At which biaxial strain in the (001) plane does the volume per atom of Zn3BiP (Pmm2) come to 22.884 Å³, within 0.010 Å³? We answer this with MACE-MPA-0 calculations in MACE 0.3.16. The available settings are 0, +0.8, +1.6 and +2.4 %. No others can be used.

A run at 0 % comes first. It returns 22.705 Å³. The value so far is too low. We know that stretching a crystal usually gives it more volume. The next setting is therefore +1.6 %. It gives 22.890 Å³. This is close enough. The search is complete after two runs.